**Finding the strain along [001] under uniaxial stress that gives ZnPt6Sn (P4/mmm) a wanted density**

At which strain along [001] under uniaxial stress does ZnPt6Sn (P4/mmm) have a density of 18.254 g/cm³, within 0.010 g/cm³? We answer this question with PBEsol calculations in SIESTA. The calculations are possible at -2.4, -1.2, 0, +1.2 and +2.4 % and at no other setting.

The search starts at 0 %, where the result is 18.308 g/cm³. The current value is too high, and stretching a crystal usually lowers its density. The next setting is therefore +2.4 %. It returns 18.192 g/cm³. A linear estimate from the last two points puts the target at about +1.1 %. The closest setting available is +1.2 %, and it yields 18.253 g/cm³. Since the value is within the tolerance, the search ends.